We searched 9 crystals of space group P3m1 for a maximum zone-centre phonon frequency without LO shift of 526.2 cm⁻¹ (tolerance 4.0 cm⁻¹), calculating one candidate after another with Tersoff in LAMMPS.

The table gives the volume per atom of each candidate, taken from earlier calculations.

```
candidate,volume per atom (Å³)
Si5Ge3,20.953
SiC2,9.080
SiGe7,22.278
Si7Ge5,21.065
Si2Ge,20.848
SiGe5,22.163
Si3Ge,20.641
Si5Ge,20.436
SiGe3,21.936
```

Going by earlier results for crystals of space group P3m1, candidates with a larger volume per atom should mostly have a lower maximum zone-centre phonon frequency without LO shift, so the choice is made on that basis.

Starting with SiGe3, we obtain 427.1 cm⁻¹. The value is too low, so the next candidate, Si5Ge, has a smaller volume per atom (20.436 Å³). It yields 524.8 cm⁻¹. The search ends with Si5Ge, which gives 524.8 cm⁻¹, after two runs in all.